The 15 crystals of space group P-6m2 are searched for a density of states near the Fermi level of 0.171 states/eV per atom, within 0.020 states/eV per atom, by calculating one candidate at a time with MS2 in VASP. The structures used here are those relaxed with PBEsol.

Known mean atomic mass of the candidates:

```
candidate  mean atomic mass (u)
HfW2MoN4                     87
ZrNbN2                       53
MnGa2SiO6                    32
AlAu2BC2                     76
MnGa2SnO6                    41
Ti4TaN5                      44
MnGa2PbO6                    50
TaNb4N5                      62
Zn4CuAs3                     69
TaW4N5                       99
TaCo6W                       90
CuHg4As3                    136
AgAu2Sn                     155
ZrCrN2                       43
HfMoN2                       76
```

Among crystals of space group P-6m2, those with a higher mean atomic mass have mostly had a higher density of states near the Fermi level in earlier results, and the choice of candidates follows this.

MnGa2SiO6 comes first and gives 0.089 states/eV per atom.

The result is too low, so Ti4TaN5 follows, with a higher mean atomic mass of 44 u. It yields 0.381 states/eV per atom.

A straight line through the last two results puts the target at a mean atomic mass of about 35 u. Of those left, MnGa2SnO6 comes nearest (41 u) and gives 0.170 states/eV per atom.

The result is within the tolerance, and this crystal is the one sought.